Targeting a specified mean nearest-neighbour distance in InAlSb2 (R3m) through control of strain along [0001] under uniaxial stress

The aim is to find the strain along [0001] under uniaxial stress at which the mean nearest-neighbour distance of InAlSb2 (R3m) reaches 2.715 Å, within 0.001 Å. This is determined by a series of PBE calculations in Quantum ESPRESSO. Calculations are available only at the following settings: -3, -2, -1 and 0 %.

Starting at 0 %, one obtains 2.736 Å. The result up to this point is too high. Given that stretching a crystal usually moves its atoms apart, the setting −2 % is examined next. It gives 2.722 Å. A linear estimate from the two latest runs gives approximately −3.0 %. The nearest available setting is −3 %, where the result is 2.715 Å. With 2.715 Å at −3 %, the target of 2.715 Å is met. The search required three runs.